At what pressure does Cs2PbCl6 (Fm-3m) reach a band gap of 2.24 eV, to within 0.04 eV? I run GLLB-SC calculations in GPAW to answer that. The structures come from an earlier relaxation with PBE, not with the method used here. The available runs cover 0, 1.5, 3 and 6 GPa, with nothing in between.

The first result, at 1.5 GPa, is 2.74 eV. That is too high, and one run does not tell me which way to go, so I make a second run at 3 GPa. It gives 2.52 eV. Going by a straight line through the last two points, the target lies at about 4.9 GPa. So I take 6 GPa, the nearest setting, which gives 2.23 eV. This lies within the tolerance, so I stop the search.